We look for an elastic constant C11 of 237.92 GPa, within 10.00 GPa, among 10 crystals that contain vanadium, calculating one candidate at a time with PET-OMAD-S in UPET.

From earlier calculations we already know the formation energy for each candidate:

```json
[
  {"candidate": "ZrV3C4", "structure": "Pm-3m", "formation energy (eV/atom)": -0.4761},
  {"candidate": "VGaC2", "structure": "P6_3mc", "formation energy (eV/atom)": 0.4068},
  {"candidate": "V2AlC", "structure": "R-3m", "formation energy (eV/atom)": -0.5331},
  {"candidate": "Ta4NbVN6", "structure": "P-6", "formation energy (eV/atom)": -1.2652},
  {"candidate": "VN", "structure": "WC type", "formation energy (eV/atom)": -1.4139},
  {"candidate": "TaVCN", "structure": "P31m", "formation energy (eV/atom)": -0.7992},
  {"candidate": "Zr2VCN2", "structure": "I4mm", "formation energy (eV/atom)": -1.2948},
  {"candidate": "V2AlRe", "structure": "Heusler", "formation energy (eV/atom)": -0.1898},
  {"candidate": "V2SiC", "structure": "R-3m", "formation energy (eV/atom)": -0.5709},
  {"candidate": "Ta3VW2C6", "structure": "P-6", "formation energy (eV/atom)": -0.0449}
]
```

Among crystals that contain vanadium, a higher formation energy mostly goes with a lower elastic constant C11, according to earlier results. This helps us choose. First comes Ta4NbVN6: 477.39 GPa. Too high. We pick a crystal with a higher formation energy, V2AlRe (-0.1898 eV/atom), and get 233.67 GPa. That is close enough to the target of 237.92 GPa, so this crystal is the answer.